For MgB2 (P6/mmm), I searched for the pressure that gives a Drude plasma energy of 7.27 eV within 0.01 eV, using calculations with PBE in VASP. My calculations are limited to the settings 0, 3, 6 and 9 GPa.

I started at 3 GPa and got 7.13 eV.

The first result was too low. To see which direction would bring it up, I also calculated at 0 GPa and got 7.05 eV.

A straight line through the last two runs reaches the target at about 8.2 GPa. The nearest setting I could use was 9 GPa, and it gave 7.27 eV.

That is close enough to the target of 7.27 eV, and the search ended after three runs.